# Selection of crystals of four elements by formation energy

This search looked among 10 crystals of four elements for one with a formation energy of -0.3686 eV/atom, within 0.0500 eV/atom. Candidates were calculated one after another using r2SCAN in VASP.

The table below gives the known mean atomic mass of each candidate.

<table>
<tr><th>candidate</th><th>structure</th><th>mean atomic mass (u)</th></tr>
<tr><td>ZrGe3Sn2O9</td><td>Cmmm</td><td>46.03</td></tr>
<tr><td>Ga5InSb4As2</td><td>P3m1</td><td>91.69</td></tr>
<tr><td>RuPbAsP</td><td>P3m1</td><td>103.54</td></tr>
<tr><td>Hf6NbC4N3</td><td>R3m</td><td>89.57</td></tr>
<tr><td>Ba10Al10InPb</td><td>Pmm2</td><td>89.32</td></tr>
<tr><td>AlGa5SbAs5</td><td>P2</td><td>72.66</td></tr>
<tr><td>La2Zn6Si3Pb</td><td>P-6m2</td><td>80.13</td></tr>
<tr><td>ZnCd3SeS3</td><td>R3m</td><td>72.22</td></tr>
<tr><td>Sc3Al3Ga2N8</td><td>Cmm2</td><td>29.21</td></tr>
<tr><td>CsHgAs3O6</td><td>R3</td><td>59.48</td></tr>
</table>

Candidates were chosen using a trend seen in earlier results for crystals of four elements, where a higher mean atomic mass mostly came with a higher formation energy.

The first candidate was ZnCd3SeS3, with a formation energy of -0.8099 eV/atom. Since the value was too low, Ba10Al10InPb was calculated next, as its mean atomic mass of 89.32 u was higher. The result was -0.3945 eV/atom. This crystal satisfied the target within the tolerance, and no further candidates were checked.